We want to know at what pressure the density of CdS (wurtzite) comes to 4.58 g/cm³, give or take 0.01 g/cm³. To find out, we run rev-vdW-DF2 in CP2K. Runs can only be done at the following settings: 0, 1, 2, 3 and 4 GPa.

The first run, at 4 GPa, gives 4.88 g/cm³. We know that pressure raises the density. With the current value too high, that points towards 3 GPa, and the run there gives 4.81 g/cm³. A linear estimate from the last two runs points to about −0.3 GPa. We take 0 GPa, the closest available setting, and get 4.58 g/cm³. The run at 0 GPa gives 4.58 g/cm³, which is within tolerance. The search took three runs.

All runs from this page are collected below, in the order in which they were done.

| pressure (GPa) | density (g/cm³) |
|---|---|
| 4 | 4.88 |
| 3 | 4.81 |
| 0 | 4.58 |